The pressure is varied until the calculated mean nearest-neighbour distance of NbAl3 (I4/mmm) comes within 0.005 Å of 2.675 Å. All runs use PBE in SIESTA. The setting can take only the values 0, 5, 10 and 15 GPa, and no others are available for calculation.

At 5 GPa, the first run yields 2.692 Å. At this stage the result was too high. It is known that pressure usually brings the atoms closer together. Accordingly, the search moved to 15 GPa, where the calculated value was 2.640 Å. A linear estimate from the last two runs places the target near 8.3 GPa. The closest available setting is 10 GPa, which gives 2.665 Å. No setting was found. The results for 5 GPa and 10 GPa enclose the target of 2.675 Å without either lying within the tolerance. A straight line between them meets the target at about 8.1 GPa. Of the two, 10 GPa gives the nearer value, 2.665 Å.